**Thickness of a film with (001) faces and the work function of NbB (Cmcm)**

We seek the thickness of a film with (001) faces for which the calculated work function of NbB (Cmcm) equals 3.497 eV within 0.003 eV. All runs use PBE in CP2K. The admissible settings are 4.8, 6.3, 7.9 and 9.5 Å, and no values between them are computed.

We begin at 4.8 Å, which yields 3.729 eV.
An extreme setting was used first, and the value it produced is above the target. Because no setting lies further out, the search proceeds inward to 6.3 Å, which gives 3.597 eV.
The last step went in the right direction but not far enough. The next run is at 9.5 Å, further on, and gives 3.497 eV.
This meets the target of 3.497 eV within the tolerance. The search is complete.

The table that follows summarizes every run above, ordered as performed.

| thickness (Å) | work function (eV) |
|---|---|
| 4.8 | 3.729 |
| 6.3 | 3.597 |
| 9.5 | 3.497 |